**Selecting from crystals that contain germanium by transverse speed of sound**

Among 15 crystals that contain germanium, the search looks for a transverse speed of sound of 3.20 km/s, within 0.06 km/s. Each candidate is calculated in turn with PET-OMat-S in UPET.

Each candidate's mean atomic mass is known beforehand, as listed below.

\begin{tabular}{lrr}
\hline
candidate & structure & mean atomic mass (u) \\
\hline
PdRu3Ge4 & Pm & 87.5 \\
Si2GeSn3N8 & Pm & 42.6 \\
Sr2Au3PdGe4 & I2\_12\_12\_1 & 116.3 \\
Si4GeSn2C5 & Pm & 40.2 \\
Mg2WGeO6 & R3 & 40.1 \\
RuGe & CsCl type & 86.8 \\
Si5GeSn2 & Cmm2 & 56.3 \\
AlGeP & P3m1 & 43.5 \\
Ge3SeS2 & P2/m & 60.2 \\
ZrHfSi3Ge & Cm & 71.1 \\
Ta2V2Si7Ge & Imm2 & 61.1 \\
Si20Ge2SnPb & P1 & 43.0 \\
Y2Ni2Ge & Immm & 73.6 \\
HfTiSi2Ge2 & P2 & 71.3 \\
FePdSiGe & P2\_1 & 65.7 \\
\hline
\end{tabular}

Earlier results for crystals that contain germanium show that those with a higher mean atomic mass mostly have a lower transverse speed of sound. This guides the choice here.

For RuGe, the first candidate, the result is 2.54 km/s. Too low, so next is FePdSiGe, with its lower mean atomic mass (65.7 u). It comes out at 2.60 km/s. To bring the value up, AlGeP follows, whose mean atomic mass of 43.5 u is lower. Result: 3.74 km/s. A straight line through the last two results puts the target at a mean atomic mass of about 54.0 u. Of those left, Si5GeSn2 comes nearest (56.3 u) and gives 3.26 km/s. This is the crystal that was sought, and the search ends.